We look for the share of Se replaced by Te at which Sn4Se3S5 (R3m) has a Poisson's ratio of 0.232, within 0.002. All runs use MACE-MPA-0 in MACE. At present, runs can be done only at 0, 33.3, 66.7 and 100 %.

Starting at 100 % gives 0.267. Result of the first run: too high, at the end of the range of settings. The search therefore continues on the one remaining side, with 66.7 %, which gives 0.254. By a straight line through the last two points, the target lies near 10 %. At 0 %, the closest available, the result is 0.233. That lies within tolerance of the target of 0.232. The search ends after three runs.